For LiCl (rock salt), the thickness of a film with (110) faces is sought that gives an electron affinity of 1.326 eV, with a tolerance of 0.008 eV. All runs use HSE06@PBE in GPAW. Structural relaxation preceded these calculations and was done with r2SCAN. The available settings are limited to 3.6, 7.2, 10.7 and 14.3 Å, and each run uses one of these.

First setting: 3.6 Å. Result: 1.556 eV.

The first run used an end setting of the range and its result was too high, so only settings on one side remain. The next is 10.7 Å, which gives 1.327 eV.

This meets the target of 1.326 eV within the tolerance, and the search stops here.